Out of 14 crystals that contain gallium, I want one whose minimum direct gap comes to 1.299 eV within 0.070 eV. The calculations use HSE06@PBE in GPAW 26.7.0, and I do them for one candidate at a time. I did not relax the structures in this step. They had been relaxed with PBEsol beforehand.

I start from the mean atomic mass, which is available for all candidates:

| candidate | mean atomic mass (u) |
|---|---|
| Ga3In5Se8 (C2) | 88.44 |
| Ga2CS (R3m) | 45.88 |
| Al3GaP4 (P-43m) | 34.32 |
| Ga3InN4 (Pmn2_1) | 47.50 |
| AlGaS3 (R-3c) | 38.58 |
| Ga3InN4 (P-4m2) | 47.50 |
| GaInN2 (I-42d) | 53.14 |
| YGa3N4 (P-43m) | 44.26 |
| Al2Ga2Bi2Se9 (Pbam) | 88.14 |
| AlGa2InP4 (P-4m2) | 50.64 |
| GaAl3As4 (P3m1) | 56.29 |
| Ga4AsP3 (Amm2) | 55.84 |
| AlGa5P6 (Pm) | 46.79 |
| Al2GaBN4 (I-42m) | 23.82 |

Earlier results for crystals that contain gallium show that those with a higher mean atomic mass mostly have a smaller minimum direct gap. This relation guides the choice among the candidates.

First run: GaInN2, giving 1.476 eV.

Since the result is above the target, I picked a crystal with a higher mean atomic mass: GaAl3As4, at 56.29 u. It gives 1.862 eV.

The result for GaAl3As4 moved away from the target, against the rule of thumb, so mean atomic mass is not the only factor. I continue the search. Since the result is above the target, I picked a crystal with a higher mean atomic mass: Al2Ga2Bi2Se9, at 88.14 u. It gives 1.325 eV.

That is within tolerance of the target, so this is the crystal the search was for.